### Screening sheets that contain sulfur for a target electron affinity

Among 13 sheets that contain sulfur, I am looking for one with an electron affinity of 4.4 eV, within 0.1 eV. I calculate the electron affinity one candidate at a time with r2SCAN in VASP 6.6.1. The crystal structures used here had already been relaxed with r2SCAN+D3(BJ) before I ran these calculations.

The table below gives the band gap of each candidate, as known from earlier calculations.

```
candidate,form,band gap (eV)
ZrS2,5 layers,1.29
PtSeS,single layer,1.72
Hf3SeS5,single layer,1.52
HfTiSe2S2,single layer,0.19
TiZnAs2S8,2 layers,0.63
SnSeS,single layer,1.29
Hf2TeSeS2,single layer,0.16
WMoSe2S2,single layer,1.64
Sn3Se4S2,single layer,1.24
WS3,2 layers,1.22
Mo2TeSe2S,2 layers,1.34
Pd3P2S8,2 layers,1.88
HfSn2S6,2 layers,1.36
```

Among sheets that contain sulfur, earlier results show that a larger band gap mostly goes with a smaller electron affinity. I let this guide which candidate to try.

The first calculation, for Hf2TeSeS2, gives 5.0 eV.

The value is above the target. I therefore chose TiZnAs2S8, with its larger band gap of 0.63 eV, and got 5.5 eV.

The result for TiZnAs2S8 moved away from the target, against the rule of thumb, so the band gap is not all that counts. I continue the search. Since the result is too high, I moved to PtSeS, whose band gap is larger at 1.72 eV. The result is 4.4 eV.

With this result, I have found the crystal I was looking for, after three runs.